### Screening crystals that contain sulfur for a target effective hole mass

Target effective hole mass 0.19 mₑ, tolerance 0.04 mₑ, among 13 crystals that contain sulfur. Calculations one candidate at a time, PBEsol in VASP 6.6.1.

Known minimum direct gap per candidate, taken from previous calculations:

```
candidate,structure,minimum direct gap (eV)
BeCd2SeS2,P3m1,0.878
ZnAlInTe2S2,C2,0.941
Al2Cu2TeS3,C2,1.157
Mg2Zn2SeS3,R3m,1.748
Cd2SeS,I2_12_12_1,0.704
NaPt2S3,R-3m,1.013
ZnCd3Se2S2,R3m,0.527
Al2Cu2Te3S,C2,0.999
Zn4CdS5,P3m1,1.414
CsRbPt3S4,Fmm2,1.562
ZnBeS2,P-4m2,3.058
Ag6BiPS6,R3,1.453
GaInTeS2,Imm2,1.724
```

The choice of candidate relies on earlier results for crystals that contain sulfur, in which a larger minimum direct gap mostly came with a larger effective hole mass.

1. For BeCd2SeS2, calculated first, the result is 0.30 mₑ.
2. A smaller minimum direct gap should lower the result. Candidate Cd2SeS (0.704 eV) gives 0.20 mₑ.

This crystal meets the target within tolerance, found after two runs. End of search.